This search varies the biaxial strain in the (110) plane for TiN (rock salt). The target is a mean nearest-neighbour distance of 2.1070 Å, give or take 0.0010 Å. The calculations use PBEsol in VASP. We can run at -1, 0, +1 and +2 %. No other settings are possible.

The first run, at 0 %, gives 2.1031 Å. The value so far is too low. We know that stretching a crystal usually moves its atoms apart. This points to +2 % as the next setting. It gives 2.1121 Å. A straight line through the last two runs reaches the target at about +0.9 %. The nearest available setting is +1 %. It gives 2.1076 Å. This falls within the tolerance of the target value, 2.1070 Å. The search ends after three runs.